The task in this entry is to find the biaxial strain in the (001) plane at which the minimum direct gap of NaAlSi2O6 (C2/c) comes to 5.677 eV, with a tolerance of 0.020 eV. I use PBE+D3 in CP2K. Before these calculations I relaxed the crystal structures with a different method, r2SCAN. I can only run calculations at the following settings: -1.5, -0.75, 0, +0.75 and +1.5 %.

At 0 % the result is 5.566 eV. Too low. To find the direction I need a second point, and at -0.75 % I obtain 5.665 eV. With this value inside the tolerance, the search is complete after two runs.